Find the biaxial strain in the (10-10) plane for which the mean nearest-neighbour distance of ScGaInN3 (P3m1) is 2.167 Å, to within 0.002 Å. The mean nearest-neighbour distance comes from PET-OMAD-S calculations in UPET. The available settings are -2.4, -1.6, -0.8 and 0 %. There are no runs at any other setting.

The first run is at −0.8 % and gives 2.185 Å.

The value so far is too high. Since stretching a crystal usually moves its atoms apart, the next setting to try is −2.4 %, on the side that this points to. It gives 2.152 Å.

A linear estimate from the last two runs gives about −1.67 %. The closest available setting is −1.6 %, and it gives 2.168 Å.

That is within the tolerance, so the search stops here.